We look for a minimum optical phonon frequency of 150 cm⁻¹, within 4 cm⁻¹, among 11 crystals that contain palladium. The candidates are calculated one after the other with PW91, run in SIESTA. Before we begin, it helps to see what is known. Earlier calculations give the following volumes per atom for the candidates.

<table>
<tr><th>candidate</th><th>volume per atom (Å³)</th></tr>
<tr><td>LuPdGe (P6_3mc)</td><td>19.301</td></tr>
<tr><td>ScZnAlPd (F-43m)</td><td>16.261</td></tr>
<tr><td>LaPd2As2 (P4/mmm)</td><td>20.440</td></tr>
<tr><td>Ni3Pd (Cmmm)</td><td>12.023</td></tr>
<tr><td>Cu3Pd (Cu3Au type)</td><td>12.750</td></tr>
<tr><td>Y4AlPd4Bi (P4/m)</td><td>22.325</td></tr>
<tr><td>LuZnAlPd (F-43m)</td><td>17.378</td></tr>
<tr><td>Li2InPd (F-43m)</td><td>16.656</td></tr>
<tr><td>ZnPd (P4/mmm)</td><td>14.309</td></tr>
<tr><td>PdPbS2 (Imma)</td><td>23.015</td></tr>
<tr><td>FePd3 (Cu3Au type)</td><td>14.731</td></tr>
</table>

Among crystals that contain palladium, a larger volume per atom has mostly gone with a lower minimum optical phonon frequency in earlier results. This helps us decide which candidate to try. First in line is FePd3. The calculated minimum optical phonon frequency is 134 cm⁻¹. The result falls short of the target. So we look for a smaller volume per atom and take Cu3Pd, with 12.750 Å³. Its result is 152 cm⁻¹. The result lies within the tolerance, so we have found the crystal we wanted after two runs.